Locating a prescribed minimum direct gap among crystals with the zinc-blende structure

We seek, among 11 crystals with the zinc-blende structure, one whose minimum direct gap is 7.19 eV within 0.20 eV, calculating the minimum direct gap of one candidate at a time with G0W0@PBE in VASP. Structures: relaxed with PBEsol before these calculations.

Already available for all candidates is the mean atomic mass:

| candidate | mean atomic mass (u) |
|---|---|
| PbS | 119.63 |
| BeS | 20.54 |
| BeO | 12.51 |
| BeSe | 43.99 |
| AgBr | 93.89 |
| ZnS | 48.72 |
| AlP | 28.98 |
| MgSe | 51.64 |
| BeTe | 68.31 |
| BaS | 84.70 |
| AlN | 20.49 |

In earlier results for crystals with the zinc-blende structure, the minimum direct gap is mostly smaller where the mean atomic mass is higher. This is used to select among the candidates.

Starting with MgSe, the minimum direct gap comes out as 4.16 eV. Too low. Next candidate, lower in mean atomic mass: BeO (12.51 u), with 10.33 eV. Linear estimate from the last two results: mean atomic mass about 32.42 u. Closest remaining candidate: AlP, at 28.98 u. Result: 4.18 eV. The linear estimate for the mean atomic mass is about 20.92 u, and of the remaining candidates BeS comes nearest, with 20.54 u. It gives 7.28 eV. This crystal is the one sought, and the search ends.